### The thickness of a film with (110) faces at which Li3As (Fm-3m) reaches a given mean nearest-neighbour distance

The target is a mean nearest-neighbour distance of 2.5701 Å for Li3As (Fm-3m), within 0.0030 Å. The setting to vary is the thickness of a film with (110) faces. Each run uses PBE in GPAW. We can run the calculation at 6.5, 10.8, 15.2 and 19.5 Å only.

First run: 15.2 Å. Result: 2.5919 Å. The result is too high. To find which way to go, the next run is at 19.5 Å. It gives 2.6035 Å. Wrong direction. The next run is at 6.5 Å, on the other side. It gives 2.5415 Å. Between 6.5 Å and 15.2 Å the target is crossed. The next setting is 10.8 Å. It gives 2.5709 Å. The value lies within the tolerance, so we stop.